**Finding a target maximum zone-centre phonon frequency without LO shift among crystals of three elements**

Which of 9 crystals of three elements has a maximum zone-centre phonon frequency without LO shift of 311.4 cm⁻¹, within 30.0 cm⁻¹? The maximum zone-centre phonon frequency without LO shift is calculated with PBEsol in VASP 6.6.1, one candidate at a time.

From earlier calculations, each candidate has a known volume per atom:

| candidate | volume per atom (Å³) |
|---|---|
| K3IO (Pm-3m) | 29.245 |
| B2TeC (I-42d) | 11.328 |
| AlGa2Sb3 (P3m1) | 28.809 |
| Mn2InB2 (Cmmm) | 10.187 |
| Ti2WSi2 (P4/mbm) | 14.432 |
| BaSrTe2 (R-3m) | 38.940 |
| TiAl2Ir (I-4m2) | 14.532 |
| AlGa2As3 (Imm2) | 22.771 |
| AlCuPt (Imm2) | 13.377 |

Among crystals of three elements, earlier results show that a larger volume per atom mostly goes with a lower maximum zone-centre phonon frequency without LO shift, and the choice follows this.

For Ti2WSi2, the first candidate, the maximum zone-centre phonon frequency without LO shift is 495.8 cm⁻¹. That is too high, so a crystal with a larger volume per atom is next: AlGa2As3, whose volume per atom is 22.771 Å³. It gives 356.1 cm⁻¹. From the last two results, a straight line points to a volume per atom near 25.439 Å³. Running AlGa2Sb3, at 28.809 Å³, gives 319.5 cm⁻¹. The search ends here, after three runs: this crystal meets the target, 311.4 cm⁻¹.